Which biaxial strain in the (0001) plane yields the wanted in-plane stress in In2CS (R3m)

Which biaxial strain in the (0001) plane gives In2CS (R3m) an in-plane stress of 3.1 GPa? A deviation of up to 0.4 GPa is accepted. The in-plane stress is calculated with PBEsol in VASP. Runs are possible only at -2, -1, +1 and +2 %.

Start at +1 %. This gives 1.7 GPa. The result is too low, and more stretching needs more tensile stress. So +2 % is the next setting. It yields 3.3 GPa. With 3.3 GPa, the run at +2 % meets the target of 3.1 GPa. In total, two runs were needed. Between the runs, interpolation gives about +1.88 % for exactly 3.1 GPa.